Goal: among 10 indium-doped crystals, find one with a substitution energy of 0.522 eV (tolerance 0.060 eV). Each candidate is calculated separately in the unnamed code at the r2SCAN level.

The table below gives the distance to the site's neighbours of the candidates as found in earlier calculations.

| candidate | crystal structure | defect | mean distance to neighbours (Å) |
|---|---|---|---|
| Zn3Cd2Se4S | R3m | In-doped, cell of 40 atoms | 2.610 |
| Al4Ga2P3N3 | P3m1 | In-doped, cell of 48 atoms | 2.418 |
| MgZnSiO4 | Imma | In-doped, cell of 56 atoms | 2.155 |
| Al3Cu | P4/mmm | In-doped, cell of 32 atoms | 2.922 |
| Ti3AlC | Pm-3m | In-doped, cell of 35 atoms | 3.002 |
| Y3Ti3Al2C2 | P4mm | In-doped, cell of 30 atoms | 3.190 |
| Ta3NbO8 | P4/mmm | In-doped, cell of 48 atoms | 2.944 |
| AlRu | CsCl type | In-doped, cell of 32 atoms | 2.753 |
| Cu2ZnSnS4 | Pmn2_1 | In-doped, cell of 32 atoms | 2.470 |
| GaAs | wurtzite | In-doped, cell of 36 atoms | 2.596 |

Among indium-doped crystals, a larger distance to the site's neighbours mostly goes with a lower substitution energy, according to earlier results. The choice follows this.

Run 1 is In-doped Cu2ZnSnS4. Result: 1.264 eV. Since the value is too high, a crystal with a larger distance to the site's neighbours is chosen next. This is In-doped Zn3Cd2Se4S, with 2.610 Å, and it gives 1.230 eV. The result is above target. Next comes In-doped AlRu, whose distance to the site's neighbours is larger at 2.753 Å, and it gives 0.947 eV. The last two results, joined by a straight line, point to a distance to the site's neighbours of about 2.968 Å. Taking In-doped Ta3NbO8, at 2.944 Å, gives −0.268 eV. Linear estimate: target at a distance to the site's neighbours near 2.820 Å. Of the remaining candidates, In-doped Al3Cu at 2.922 Å comes closest. Result: 0.783 eV. Nothing found. The rule and the results so far put the wanted distance to the site's neighbours between 2.922 Å and 2.944 Å. No candidate left untried lies in that window. Nearest was In-doped Al3Cu, at 0.783 eV.